## Which biaxial strain in its plane gives Zr2VWSe8 (single layer) the wanted film height

At which biaxial strain in its plane does the film height of Zr2VWSe8 (single layer) come to 3.229 Å, within 0.006 Å? This was answered with MACE-MPA-0 calculations in MACE. Runs were possible only at 0, +1.2, +2.4 and +3.6 %.

The search started at 0 %, which gave 3.344 Å. The search opened at an extreme setting. The value there exceeded the target, so the next run moved inward to +2.4 %, which yielded 3.264 Å.

From a straight line through the last two points, the target lay at about +3.4 %. A run at the nearest available setting, +3.6 %, returned 3.226 Å. The tolerance was met at this point, and the search for 3.229 Å was complete.